Which biaxial strain in the (100) plane brings the minimum direct gap of Rb2Au2I5Cl (Cm) to a set value?

We look for the biaxial strain in the (100) plane that brings the minimum direct gap of Rb2Au2I5Cl (Cm) to 0.793 eV, with a tolerance of 0.020 eV. Each run uses HSE06@PBE in GPAW 26.7.0. The crystal structures were relaxed with r2SCAN before these calculations. You can run the calculation only at -3, -2, -1 and 0 %.

A first calculation at -2 % gives 0.895 eV. Too high, and with only one point you cannot tell the direction. The next run, at -1 %, gives 1.010 eV. The last two runs, joined by a straight line, suggest about -2.9 %. The closest available choice is -3 %, and it yields 0.788 eV. This lies within the tolerance, so the search stops.